We look for the biaxial strain in the (010) plane at which the band gap of B6PN5 (Cm) reaches 1.79 eV, within 0.02 eV, using r2SCAN in VASP 6.6.1. Only the settings -2, -1, 0, +1 and +2 % are available for runs.

At 0 %, the first result is 1.68 eV. Too low so far. To find the right direction, a second run at +2 % is made, giving 1.48 eV.

The linear estimate from the last two runs is about -1.1 %. At -1 %, the nearest setting available, the result is 1.80 eV. That is close enough to the target of 1.79 eV, and the search stops here.